From a pool of 14 crystals of two elements, one candidate at a time is calculated with RPBE+D3 in VASP 6.6.1, with the goal of finding a minimum direct gap of 6.5 eV to within 0.2 eV. Each candidate is listed below together with its mean atomic mass, which is known beforehand.

\begin{tabular}{lrr}
\hline
candidate & structure & mean atomic mass (u) \\
\hline
Li3Sb & P6\_3/mmc & 35.6 \\
LiBr & NiAs type & 43.4 \\
ZnSe & zinc blende & 72.2 \\
CdSe & wurtzite & 95.7 \\
Li2Se & antifluorite & 31.0 \\
AlSb & wurtzite & 74.4 \\
AlP & wurtzite & 29.0 \\
LiF & rock salt & 13.0 \\
LiI & NiAs type & 66.9 \\
GeS2 & I-42d & 45.6 \\
GeS2 & P4\_2/nmc & 45.6 \\
LiCl & NiAs type & 21.2 \\
CdTe & wurtzite & 120.0 \\
SiC & P6\_3mc & 20.0 \\
\hline
\end{tabular}

Among crystals of two elements, previous calculations show that a higher mean atomic mass generally accompanies a smaller minimum direct gap. The selection is informed by this correlation.

Li3Sb is calculated first and gives 2.0 eV. Since the result lies below the target, the next candidate should have a lower mean atomic mass. The choice is LiF (13.0 u), giving 9.0 eV. A linear estimate based on the two latest results gives a mean atomic mass of about 21.1 u. The closest remaining crystal, LiCl (21.2 u), yields 6.4 eV. As this matches the target within the tolerance, the crystal sought has been found and the search terminates.